# Search over biaxial strain in the (001) plane for a target maximum zone-centre phonon frequency without LO shift in Sc3AlN4 (I4/mmm)

The task was to find the biaxial strain in the (001) plane at which the maximum zone-centre phonon frequency without LO shift of Sc3AlN4 (I4/mmm) reached 609.83 cm⁻¹, within 1.00 cm⁻¹. This was determined with PET-MAD-S 1.6 calculations in UPET. The calculations could be set up at -0.5, 0, +0.5 and +1 % and at no other settings.

At 0 %, the initial run yielded 612.36 cm⁻¹. Too high. A further run at +0.5 % was made to establish the direction and returned 618.29 cm⁻¹. Since the step had gone the wrong way, the next run was made at -0.5 %, giving 606.07 cm⁻¹. No setting met the tolerance. The target of 609.83 cm⁻¹ lay between the results for the neighbouring settings -0.5 % and 0 %, but neither result was close enough. The closest was 0 %, with 612.36 cm⁻¹. Linear interpolation between the two put the target at about -0.20 %.